**Identification of a crystal of prescribed transverse speed of sound among crystals with the rock-salt structure**

The task is to find, among 12 crystals with the rock-salt structure, one whose transverse speed of sound equals 5.3 km/s within 0.1 km/s. Each candidate is calculated in turn with CP2K 2026.2 at the PBE level.

In the following table, the volume per atom known from earlier calculations is shown for each candidate.

```
candidate,volume per atom (Å³)
TiN,9.61
YN,14.83
MnS,17.11
HfGe,20.13
TaGe,18.17
CdS,20.97
ZrGe,20.71
ZnS,16.75
ZrC,13.17
ScBi,27.72
LaSe,28.66
NbC,11.23
```

Earlier results for crystals with the rock-salt structure show that a larger volume per atom mostly goes with a lower transverse speed of sound. This is used to guide the choice of candidates. Starting with MnS, the result is 3.1 km/s. Too low a value calls for a smaller volume per atom, and TiN, with 9.61 Å³, is calculated next, yielding 5.9 km/s. By a straight line through the last two points, the target lies near a volume per atom of 11.22 Å³. NbC, with 11.23 Å³, comes closest and gives 5.2 km/s. For NbC, 5.2 km/s is found, which satisfies the target. In all, three runs were required.